## Reaching a target lattice parameter a in Ga3InO6 (R3) by adjusting the share of Ga replaced by Al

For Ga3InO6 (R3), the aim is a lattice parameter a of 5.200 Å, within 0.010 Å. The share of Ga replaced by Al is varied, and each setting is calculated with PBE in VASP. The accessible settings are limited to 0, 33.3, 66.7 and 100 %.

The search begins at 100 %, which yields 5.005 Å.

The opening run, at an outermost setting, returned a value below the target. All remaining candidates lie on one side of it. The search continues with 33.3 %, which gives 5.123 Å.

The right direction is now known, but more is needed. The next run at 0 % gives 5.197 Å.

This lies within the tolerance of the target, and the search ends.